For TiAlWC (P-6m2), the transverse strain depends on strain along [1-100] under uniaxial stress. The aim is a value of -0.231 %, within 0.020 %. The calculations are done with PBEsol in VASP. The settings at which a calculation may be performed are restricted to -1, -0.5, +0.5 and +1 %.

The first result is 0.243 %. It comes from the run at -1 %. So far the result was too high. It is known that a crystal that is stretched in one direction usually shrinks across it. That pointed to -0.5 % as the next setting. The run gave 0.121 %. Draw a straight line through the last two results. It meets the target near +0.94 %. The closest setting is +1 %, which gives -0.234 %. The target is -0.231 %, and this is within the tolerance. We stop here.